**Uniaxial stress of CdSe (rock salt) as a function of strain along [001] under uniaxial stress**

At what strain along [001] under uniaxial stress does the uniaxial stress of CdSe (rock salt) equal -1.58 GPa to within 0.10 GPa? This is determined by MS2 calculations in VASP. The set of permitted settings is restricted to -1.5, -0.75, +0.75 and +1.5 %.

The first run, at +0.75 %, gives 0.67 GPa. The current result is too high, and more stretching needs more tensile stress. The search therefore moves to -0.75 %. Result: -0.75 GPa. A straight line through the two most recent runs puts the target at roughly -1.63 %. The next run uses -1.5 %, the closest possible setting, and yields -1.58 GPa. The result lies within the tolerance, so the search ends here.

All runs described above are listed below in the order in which they were made.

```
strain (%)  uniaxial stress (GPa)
0.75                         0.67
-0.75                       -0.75
-1.5                        -1.58
```